The task is to find, among 16 crystals that contain calcium, one whose effective hole mass is 3.16 mₑ within 0.10 mₑ. The effective hole mass comes from LDA calculations in CP2K, run for one candidate at a time.

Here is the minimum direct gap of each candidate, taken from earlier calculations:

| candidate | structure | minimum direct gap (eV) |
|---|---|---|
| CaSO4 | Cmcm | 6.62 |
| Ca2SbI | R-3m | 1.43 |
| Ca2PI | R-3m | 1.72 |
| CaSiAs2 | I-42d | 1.24 |
| CaCd2P2 | P-3m1 | 0.84 |
| Ca6As3P | R-3m | 0.74 |
| CaTe | rock salt | 2.47 |
| Ca5S4O | I4/mmm | 1.97 |
| Ca3AsI3 | Pm-3m | 1.12 |
| CaGaAsO | P6_3mc | 1.68 |
| CaS | rock salt | 2.99 |
| CaZnSeS | R3m | 1.58 |
| CaMg2Bi2 | P-3m1 | 0.69 |
| Ca2AsI | R-3m | 1.70 |
| CaZnO2 | P-4m2 | 1.97 |
| CaCN2 | R-3m | 4.19 |

Among crystals that contain calcium, a larger minimum direct gap has mostly gone with a larger effective hole mass in earlier results, so the next candidate is chosen accordingly.

1. I started with CaZnSeS and got an effective hole mass of 0.49 mₑ.
2. The last result lies below the target. Going to a larger minimum direct gap, the choice is CaSO4 with 6.62 eV, giving 3.19 mₑ.

With this result inside the tolerance, the search is complete after two runs.